Locating a required maximum zone-centre phonon frequency without LO shift among crystals that contain indium

Task: search 9 crystals that contain indium for a maximum zone-centre phonon frequency without LO shift of 303 cm⁻¹ within 10 cm⁻¹, running r2SCAN+SOC in the unnamed plane-wave code for one candidate at a time.

Start from volume per atom, known for each candidate from earlier calculations.

| candidate | structure | volume per atom (Å³) |
|---|---|---|
| InSb | zinc blende | 35.23 |
| Sc3InN4 | Cmmm | 11.70 |
| GaInBiAs | R3m | 30.28 |
| InN | zinc blende | 15.61 |
| InP | zinc blende | 25.74 |
| Ga3In2Sb5 | C2 | 31.26 |
| Cs2YInBr6 | Fm-3m | 41.50 |
| Ga3In2As5 | C2 | 24.88 |
| InAs | zinc blende | 28.49 |

For crystals that contain indium, earlier results show that those with a larger volume per atom mostly have a lower maximum zone-centre phonon frequency without LO shift, so the choice follows volume per atom.

We start with Ga3In2Sb5: 212 cm⁻¹. Since the value is too low, InP follows, its volume per atom being smaller at 25.74 Å³. It yields 296 cm⁻¹. This is the one looked for. It agrees with 303 cm⁻¹ within the tolerance.